I looked for a band gap of 3.314 eV, within 0.200 eV, among 13 crystals that contain gallium. Each candidate was calculated in turn, using r2SCAN+D4 in VASP 6.6.1. All crystal structures come from an earlier relaxation with PBEsol. Here are the candidates with their known mean atomic masses:

<table>
<tr><th>candidate</th><th>structure</th><th>mean atomic mass (u)</th></tr>
<tr><td>GaAlN2</td><td>R3m</td><td>31.18</td></tr>
<tr><td>AlGaIn2S6</td><td>R3</td><td>51.87</td></tr>
<tr><td>GaIn3As4</td><td>P-43m</td><td>89.23</td></tr>
<tr><td>Ga2Te2Se</td><td>Cc</td><td>94.72</td></tr>
<tr><td>Al5GaN6</td><td>P3m1</td><td>24.06</td></tr>
<tr><td>AlGaIn2O4</td><td>P-3m1</td><td>48.79</td></tr>
<tr><td>GaAlAs2</td><td>R3m</td><td>61.64</td></tr>
<tr><td>GaInN2</td><td>P4/mmm</td><td>53.14</td></tr>
<tr><td>AlGaO3</td><td>R3</td><td>28.94</td></tr>
<tr><td>AlGa2InO6</td><td>Cm</td><td>37.72</td></tr>
<tr><td>Ga2SeS2</td><td>Cc</td><td>56.51</td></tr>
<tr><td>Ga3As2N</td><td>Imm2</td><td>62.17</td></tr>
<tr><td>AlGaIn2O6</td><td>P-6m2</td><td>42.23</td></tr>
</table>

For crystals that contain gallium, earlier results show a clear trend. A higher mean atomic mass usually means a smaller band gap. So I picked candidates with that in mind.

1. The first candidate was AlGaO3. Its band gap came out at 4.768 eV.
2. That is too high, so I picked a crystal with a higher mean atomic mass: AlGaIn2O4, at 48.79 u. It gave 0.000 eV.
3. Drawing a straight line through the last two points gives a mean atomic mass of roughly 34.99 u. AlGa2InO6, at 37.72 u, is the nearest one left. It gave 3.026 eV.
4. A linear estimate from the last two results points to a mean atomic mass near 36.67 u. The closest remaining candidate is GaAlN2 (31.18 u). The result was 3.186 eV.

That matches 3.314 eV within the tolerance. This is the one. It took four runs.